At which pressure does the c-axis product of resistivity and mean free path of TiAl (P4/mmm) reach 9.86 ×10⁻¹⁶ Ω m², within 0.05 ×10⁻¹⁶ Ω m²? Calculations with r2SCAN in the unnamed code answer this. Calculations are available only at the following settings: 0, 5, 10, 15 and 20 GPa.

We start at 0 GPa and obtain 10.65 ×10⁻¹⁶ Ω m². Starting at an extreme setting gave a value above the target. The remaining candidates therefore all lie on one side, and 5 GPa is tried next. The result is 10.39 ×10⁻¹⁶ Ω m².

From the last two runs, a linear estimate gives about 15.2 GPa. The closest available setting, 15 GPa, yields 9.89 ×10⁻¹⁶ Ω m². Here the result meets the tolerance, and the search ends.